Looking through crystals that contain rhodium for a wanted formation energy

Which of 11 crystals that contain rhodium has a formation energy of -1.861 eV/atom, within 0.090 eV/atom? The formation energy is calculated with PBE+U in VASP, one candidate at a time. The table gives the mean atomic mass of every candidate, already known before the search.

```
candidate,mean atomic mass (u)
EuRh2SiP (I4/mmm),83.37
Gd4MgRh (F-43m),126.04
Sr2MnRhO6 (P-3m1),42.91
Ca3MnRhO6 (C2/c),34.01
Mn7AgRh2O12 (C2),40.47
Gd10Cd3Rh (P6_3/mmc),143.76
NdEuZn2Rh2 (Pnma),105.46
Eu2Rh3Sn5 (Cmc2_1),120.62
NaMnRhF6 (P4_2nm),32.76
EuCo4Rh4Ir4 (I4/mmm),120.63
VRhO3 (R3c),40.37
```

Guide for the search: among crystals that contain rhodium, the mean atomic mass and the formation energy have mostly risen together in earlier results, a higher mean atomic mass going with a higher formation energy. Run 1: Gd10Cd3Rh, with a formation energy of -0.262 eV/atom. The value is too high, so the next pick has a lower mean atomic mass. EuRh2SiP, with 83.37 u, gives -0.825 eV/atom. Since the last result is too high, tried VRhO3 (a lower mean atomic mass, 40.37 u) and got -1.845 eV/atom. This crystal meets the target of -1.861 eV/atom. Search ended after three runs.